**Finding the share of In replaced by Ga that gives InSe (C2/m) a chosen lattice parameter b**

Suppose we want the lattice parameter b of InSe (C2/m) to be 4.5621 Å, within 0.0200 Å. At which share of In replaced by Ga does this happen? We find out through calculations with PBE+D3(BJ), run in GPAW. Only 0, 25, 50, 75 and 100 % are available as settings for the runs, and any answer must be chosen from among them.

The first run is made at 0 % and gives a value of 4.5020 Å. Since the first run sat at the edge of the available settings and its value was too low, all remaining candidates lie on one side. Of these, 25 % comes next, and it gives 4.5564 Å. The result lies within the tolerance, which means the search is finished. Reaching 4.5621 Å took two runs.